# Finding the pressure that gives LaB6 (Pm-3m) the wanted minimum optical phonon frequency

Using PET-MAD-S 1.6 in UPET, we look for the pressure at which the minimum optical phonon frequency of LaB6 (Pm-3m) equals 158.84 cm⁻¹ to within 1.00 cm⁻¹. Keep in mind that calculations are available only at 0, 2.5, 5, 7.5 and 10 GPa, so the answer has to be one of these settings.

We start at 0 GPa and obtain 128.47 cm⁻¹. A value that is too low at an extreme setting leaves only one direction open. Accordingly, 2.5 GPa was examined next, and it gave 138.58 cm⁻¹. Drawing a straight line through the last two results, we expect the target at about 7.5 GPa. The nearest setting we can use is 7.5 GPa, and it gives 155.97 cm⁻¹. Not far enough yet. A run further along, at 10 GPa, yields 163.33 cm⁻¹. The search ends without a match. The neighbouring settings 7.5 GPa and 10 GPa give results on either side of 158.84 cm⁻¹, and both fall outside the tolerance. Of the two, 7.5 GPa comes closest, at 155.97 cm⁻¹. Interpolating linearly between them puts the target at about 8.5 GPa.